**Which share of S replaced by As gives MgS (rock salt) the lattice parameter a we want?**

At which share of S replaced by As does the lattice parameter a of MgS (rock salt) reach 5.226 Å, within 0.002 Å? We answer this with r2SCAN+D4 calculations in the unnamed plane-wave code. The settings you can choose from are 0, 3.7, 6.25 and 12.5 %, and nothing in between can be run.

The first run, at 3.7 %, gives 5.197 Å. This value is below the target. With only one point, the direction is not yet clear, so we try 12.5 % next and get 5.227 Å. That meets the target of 5.226 Å within the tolerance, and the search ends. For exactly 5.226 Å, interpolating between the runs gives a setting of about 12.21 %.